Using SIESTA 5.4.2 with LDA, a series of runs is made to locate the share of Ir replaced by Co at which the density of IrSi (Pnma) matches 10.2 g/cm³ to within 0.3 g/cm³. Calculations can be run only at the following settings: 0, 25, 50 and 100 %.

Run one is made at 0 % and gives 13.2 g/cm³. Next is 50 %, which gives 10.2 g/cm³. It was chosen because the first run, at an extreme of the range, gave a value above the target, so only one side of the range was left to search. This is within tolerance of the target, so the search ends here.